The question addressed is which of 16 crystals of space group Cmcm has a Drude plasma energy of 4.156 eV, within 0.200 eV. The Drude plasma energy is calculated one candidate at a time with PBEsol in the unnamed plane-wave code.

The following table lists the volume per atom of the candidates, taken from earlier calculations.

| candidate | volume per atom (Å³) |
|---|---|
| AlCu2 | 12.2 |
| ZrSi2 | 16.3 |
| Pt2W | 15.0 |
| TaB | 11.1 |
| TiNi | 13.3 |
| KSn | 39.8 |
| SrSi | 26.7 |
| Ag2Au | 16.8 |
| ScGe | 18.6 |
| NbB | 11.2 |
| BaGe | 31.6 |
| WB | 10.3 |
| VB | 8.9 |
| ScSi | 17.6 |
| NiB | 7.8 |
| ZrAl | 19.2 |

For crystals of space group Cmcm, it is known from earlier results that a larger volume per atom mostly goes with a lower Drude plasma energy. Candidates are chosen with this in mind. A first calculation was made for KSn, giving 2.510 eV. Since the result was too low, SrSi was chosen next for its smaller volume per atom of 26.7 Å³. A value of 2.567 eV was obtained. To bring the result up, a candidate with a smaller volume per atom is needed. The next calculation is for ZrAl, with a volume per atom of 19.2 Å³, and gives 4.283 eV. With this result, the crystal sought is identified, and the search is stopped.